We want to know at which biaxial strain in the (001) plane the minimum direct gap of RbKMg2F6 (P4/mmm) reaches 7.55 eV, within 0.01 eV. We answer this with PBEsol calculations in VASP 6.6.1. Runs are available at -2.4, -1.6, -0.8 and 0 % and at no other settings.

The search opens with a run at -2.4 %, which gives 7.62 eV.

With the first run at a limit of the range and its value too high, the remaining choices all lie on one side. The run at -1.6 % yields 7.55 eV.

The result is close enough to the target of 7.55 eV, and no further runs are needed.